**A wanted density for Ba2ZrTiO6 (Amm2), reached by changing the biaxial strain in the (001) plane**

Search over biaxial strain in the (001) plane for Ba2ZrTiO6 (Amm2). Target density: 5.63 g/cm³ within 0.01 g/cm³. Each run is a PBE calculation in CP2K 2026.2. The available settings are 0, +1, +2 and +3 %. No others can be run.

The first run is at +3 %. It gives 5.55 g/cm³. Current value: too low. Since stretching a crystal usually lowers its density, the search moves toward +2 %. The run at +2 % gives 5.63 g/cm³. The target was 5.63 g/cm³. This result is within the tolerance. No further runs are needed.